ZnSiO3 (R32): biaxial strain in the (0001) plane required for a specified mean nearest-neighbour distance

The mean nearest-neighbour distance of ZnSiO3 (R32) depends on the biaxial strain in the (0001) plane, and rigid-ion Morse runs in LAMMPS are used to find where it reaches 1.847 Å, within 0.001 Å. Runs are available only at the following settings: -1.5, -1, -0.5 and 0 %.

The initial run is made at 0 % and gives 1.853 Å.

The current value is too high. Since stretching a crystal usually moves its atoms apart, the next run uses -1 %, which gives 1.847 Å.

The target of 1.847 Å is met within the tolerance after two runs.